Using VASP 6.6.1 with r2SCAN, 13 crystals that contain calcium are screened one at a time for a formation energy of −2.045 eV/atom, within 0.100 eV/atom.

Known values of the mean nearest-neighbour distance, from earlier calculations, are as follows.

```
candidate    structure  mean nearest-neighbour distance (Å)
Ba3Ca       Cu3Au type                                4.411
CaMgPb2P4          I-4                                2.618
CaCo2O4           Cmcm                                1.962
Ca2Cr2O5        P4/mmm                                2.053
CaTa2Bi2O9      I4/mmm                                2.099
Ca4RhIrO8         C2/m                                2.075
CaIrO3            Cmcm                                2.079
CaZrAl2O6       P4/mmm                                1.967
NaCaBO3           C2/c                                1.728
CaHf2SnO6         Amm2                                2.059
CaYAsS          P4/mmm                                2.883
CaZnO2        I4_1/amd                                2.080
Ca2ZnO3          P-6m2                                2.211
```

As earlier results for crystals that contain calcium show, a larger mean nearest-neighbour distance usually means a higher formation energy. Candidates are chosen with this in mind. First up is CaTa2Bi2O9, at −2.586 eV/atom. Since the result falls short, Ca2ZnO3 is chosen for its larger mean nearest-neighbour distance of 2.211 Å. Result: −2.526 eV/atom. That is too low, so a crystal with a larger mean nearest-neighbour distance is next: CaYAsS, with a mean nearest-neighbour distance of 2.883 Å. It gives −2.101 eV/atom. The crystal meets the requirement, so no further candidates are checked. Total: three runs.